The aim here is to find the pressure at which the lattice parameter a of ScAs (rock salt) equals 5.385 Å to within 0.010 Å. The calculations use r2SCAN as implemented in VASP 6.6.1. Calculations are available only at 0, 5, 10 and 15 GPa.

Beginning at 10 GPa, the calculation returns 5.317 Å. It is known that pressure usually shortens the lattice parameters. Given a result that is too low, the search continued with 0 GPa, which gave 5.481 Å. A straight line through the last two runs reaches the target at about 5.9 GPa. The nearest available setting is 5 GPa, which gives 5.391 Å. This satisfies the tolerance around the target 5.385 Å, and the search concludes after three runs.